### Reaching a chosen volume per atom in Al2Cu (I4/mcm) by adjusting biaxial strain in the (001) plane

At which biaxial strain in the (001) plane does the volume per atom of Al2Cu (I4/mcm) reach 15.210 Å³, within 0.040 Å³? To answer this, calculations with EAM in LAMMPS are run at several settings. A run is possible at each of 0, +1, +2 and +3 %, and these are the only settings we can use.

The first run, at 0 %, gives 14.720 Å³.

The result up to this point is too low. It is known that stretching a crystal usually gives it more volume, so the setting has to be shifted accordingly, and with +2 % the calculation gives 15.090 Å³.

If the last two results are joined by a straight line, the target falls at about +2.6 %. The closest setting on offer is +3 %, which gives 15.279 Å³.

Between the neighbouring settings +2 % and +3 % the result passes the target of 15.210 Å³, but neither of them lands within the tolerance. The search therefore stops here, with +3 % as the closest setting at 15.279 Å³. Drawing a straight line between the two results, one would expect to hit the target at about +2.6 %.

The table below lists all of the runs described above, in the order in which they were made.

| strain (%) | volume per atom (Å³) |
|---|---|
| 0 | 14.720 |
| 2 | 15.090 |
| 3 | 15.279 |